The question here is at which pressure the lattice parameter a of Sc2GeTe2Se2 (Imm2) reaches 5.528 Å, within 0.006 Å. It is answered with PBE calculations in Quantum ESPRESSO. For this question the available runs cover 0, 1, 2, 3 and 4 GPa only.

A first calculation at 0 GPa returns 5.651 Å. The value so far is too high, and since pressure usually shortens the lattice parameters, the next setting to try is 1 GPa, which gives 5.617 Å. Taking a straight line through the previous two runs, the target falls at about 3.6 GPa, and the closest setting that can be used, 4 GPa, produces 5.530 Å. With this the result falls inside the tolerance, so no further runs are needed.